# NbMoSe3S (P3m1): biaxial strain in the (0001) plane required for a target density

The task is to find the biaxial strain in the (0001) plane that brings the density of NbMoSe3S (P3m1) to 6.121 g/cm³, within 0.010 g/cm³, with rev-vdW-DF2 calculations in VASP. Runs could be performed at -0.5, 0, +0.5 and +1 % and at no other settings.

The search starts at 0 %, which gives 6.186 g/cm³. It is known that stretching a crystal usually lowers its density. As the current value is too high, the next run uses +1 % and gives 6.090 g/cm³. A linear estimate from the last two runs puts the target near +0.68 %. The closest setting available is +0.5 %, which gives 6.138 g/cm³. The target of 6.121 g/cm³ lies between the results for the neighbouring settings +0.5 % and +1 %, yet neither comes within the tolerance. The closer is +0.5 %, with 6.138 g/cm³, and a straight line between the two results reaches the target at about +0.68 %.